**On the strain along [111] under uniaxial stress required for a chosen uniaxial stress in FeCo (CsCl type)**

This search looks for the strain along [111] under uniaxial stress at which the uniaxial stress of FeCo (CsCl type) equals 4.8 GPa, with a tolerance of 0.6 GPa. The calculations are done with PBEsol in VASP. The accessible settings are limited to -2, -1, +1 and +2 %.

A first calculation at -2 % yields -7.8 GPa. So far the result is too low. It is known that more stretching needs more tensile stress. The search therefore moves to -1 %, which gives -3.7 GPa.

A straight line through the last two runs reaches the target at about +1.1 %. The nearest available setting is +1 %, which gives 3.4 GPa. The target has not yet been reached in this direction, so +2 %, further along, is tried next and gives 6.4 GPa. No setting meets the tolerance. The target of 4.8 GPa lies between the results for +1 % and +2 %, which are neighbouring settings, but neither result is close enough. The closer is +1 %, with 3.4 GPa. A straight line between the two results reaches the target at about +1.5 %.